The question here is which biaxial strain in the (10-10) plane brings the Fermi velocity of PtPb (NiAs type) to 7.709 ×10⁵ m/s, with a tolerance of 0.020 ×10⁵ m/s. The runs were done with PBEsol in VASP. We can run the calculations at -1, -0.5, 0, +0.5 and +1 %, and at no other settings.

We start at -0.5 % and obtain 8.037 ×10⁵ m/s. The value is above the target. Since one run gives no direction, we try 0 % next, which gives 7.936 ×10⁵ m/s. A straight line through the last two runs reaches the target at about +1.12 %. The nearest available setting is +1 %, which gives 7.718 ×10⁵ m/s. That is within the tolerance, which ends the search after three runs.